**Screening of crystals of space group P6/mmm that contain ruthenium by density**

Among 14 crystals of space group P6/mmm that contain ruthenium, a crystal with a density of 7.649 g/cm³ is sought, within a tolerance of 0.500 g/cm³. Each candidate is calculated in turn, with PBE in the unnamed plane-wave code.

For all candidates, the mean atomic mass is available in advance. The values are as follows.

| candidate | mean atomic mass (u) |
|---|---|
| Sr4AgRu | 93 |
| CoRu | 80 |
| TiRu2 | 83 |
| KRu4 | 89 |
| Cu2Ru | 76 |
| Ru2Pb | 136 |
| RuRe4W | 172 |
| Li5Ru2 | 34 |
| RuC2 | 42 |
| Pt2Ru | 164 |
| Al3Ru | 46 |
| Ru2Sn | 107 |
| In4Ru | 112 |
| Ca3Ru2Te | 75 |

The choice is guided by a trend seen in earlier results for crystals of space group P6/mmm that contain ruthenium: where the mean atomic mass is higher, the density is mostly higher as well. The first calculation, for Ca3Ru2Te, yielded 3.031 g/cm³. As the value is too low, the search moved to a higher mean atomic mass, choosing In4Ru (112 u). The calculation gave 7.754 g/cm³. This identifies the crystal in question, and no further candidates were examined.